### Screening crystals of space group P321 that contain oxygen for a specified density

This entry documents a search among 8 crystals of space group P321 that contain oxygen for a density of 6.140 g/cm³ (tolerance 0.100 g/cm³), evaluating candidates individually with CHGNet 0.3.0 in the chgnet package. The mean atomic mass of each candidate is already known and is listed below.

```json
[
  {"candidate": "Cu3WPb3Sb2O14", "mean atomic mass (u)": 64},
  {"candidate": "Hg3WPb3Sb2O14", "mean atomic mass (u)": 82},
  {"candidate": "Mg3WPb3Sb2O14", "mean atomic mass (u)": 59},
  {"candidate": "Cd3WPb3Sb2O14", "mean atomic mass (u)": 70},
  {"candidate": "ZrHfO2", "mean atomic mass (u)": 75},
  {"candidate": "SiGeO4", "mean atomic mass (u)": 27},
  {"candidate": "HfTiO2", "mean atomic mass (u)": 65},
  {"candidate": "Zn3WPb3Sb2O14", "mean atomic mass (u)": 64}
]
```

The choice of candidate is guided by earlier results for crystals of space group P321 that contain oxygen: where the mean atomic mass is higher, the density is mostly higher as well.

Calculated first, Cd3WPb3Sb2O14 has a density of 6.719 g/cm³.

As the result exceeds the target, the next candidate should have a lower mean atomic mass. Cu3WPb3Sb2O14, with 64 u, yields 6.806 g/cm³.

The result for Cu3WPb3Sb2O14 moved away from the target, contrary to the rule of thumb. The mean atomic mass therefore does not determine the outcome alone. To bring the result down, a crystal with a lower mean atomic mass is chosen, namely Mg3WPb3Sb2O14 at 59 u, and it yields 6.196 g/cm³.

The result is close enough to 6.140 g/cm³, so this is the crystal that was looked for. The search took three runs.